# Strain normal to the plane of NbGa3 (I4/mmm) as a function of biaxial strain in the (001) plane

Runs with PET-OMat-S in UPET are used to find the biaxial strain in the (001) plane at which NbGa3 (I4/mmm) reaches a strain normal to the plane of -0.21 %. A deviation of up to 0.05 % is accepted. Runs are possible only at -1.5, -0.75, +0.75 and +1.5 %.

A run at +1.5 % comes first. It gives -0.45 %. So far the result is too low. Since a crystal that is stretched in a plane usually gets thinner across it, the next run uses -0.75 %. The result is 0.27 %. A straight line through the last two runs reaches the target at about +0.75 %. The nearest available setting is +0.75 %. It gives -0.22 %. This is within the tolerance of the target, -0.21 %. The search ends here, after three runs.